The task: find the biaxial strain in the (001) plane that gives PdPtIr2Si4 (Pm) a volume per atom of 14.36 Å³, within 0.03 Å³. We calculate with r2SCAN in VASP. The runs exist for -1.6, -0.8, 0, +0.8 and +1.6 %, and for no other settings.

We begin with 0 %. This gives 14.62 Å³. Physics points the way here: stretching a crystal usually gives it more volume. With the value too high, we pick -0.8 %. The result is 14.48 Å³. The linear estimate from the last two runs is about -1.49 %. The nearest setting we can use is -1.6 %. The result is 14.35 Å³. We are within the tolerance now, and the search stops after three runs.